The density of Al3GaIn2P6 (P-4m2) is to be brought to 3.647 g/cm³, within 0.006 g/cm³, by choosing the biaxial strain in the (110) plane. PBEsol calculations in the unnamed plane-wave code are used. The possible settings are -3, -2, -1 and 0 %. Values between them were not calculated.

The search starts at 0 %. This gives 3.575 g/cm³. The result so far was too low. Since stretching a crystal usually lowers its density, the next run used -1 %. It gave 3.610 g/cm³. A straight line through the last two runs reaches the target at about -2.1 %. The nearest available setting is -2 %. It gives 3.648 g/cm³. The value is within the tolerance of the target, so the search stopped.

The table below lists all runs described above, in the order in which they were made.

| strain (%) | density (g/cm³) |
|---|---|
| 0 | 3.575 |
| -1 | 3.610 |
| -2 | 3.648 |